Among 10 crystals that contain sulfur, I looked for one with a minimum direct gap of 0.710 eV, give or take 0.080 eV. Each candidate was calculated separately with PBE in GPAW. The structures themselves come from an earlier relaxation with PBEsol, not with the method used here.

Known mean atomic mass for all candidates:

```
candidate          mean atomic mass (u)
Pb2SeS (P3m1)                       131
Cu3SbS3 (R3c)                        58
CdZnS2 (P-6m2)                       60
Mg3TeSeS (P3m1)                      52
ScAgSeS (Cc)                         66
Cd5TeSe2S2 (Imm2)                    91
Zr2CdPbS6 (Pmm2)                     69
Na3AgS2 (Ibam)                       40
AgAuS (Cmcm)                        112
SiS2 (C2)                            31
```

Earlier results for crystals that contain sulfur show that a higher mean atomic mass mostly goes with a smaller minimum direct gap, so that's a useful guide for picking the next candidate. I started with AgAuS, which gives 0.410 eV. The value falls short, so the search moves to a lower mean atomic mass. Cd5TeSe2S2, with 91 u, comes out at 0.371 eV. Cd5TeSe2S2 went in the opposite direction to what the mean atomic mass suggested, so the mean atomic mass is only a rough guide. Since the result is below the target, I picked a crystal with a lower mean atomic mass, Zr2CdPbS6 with 69 u, and got 0.736 eV. This one meets the target of 0.710 eV, so the search ends here after three runs.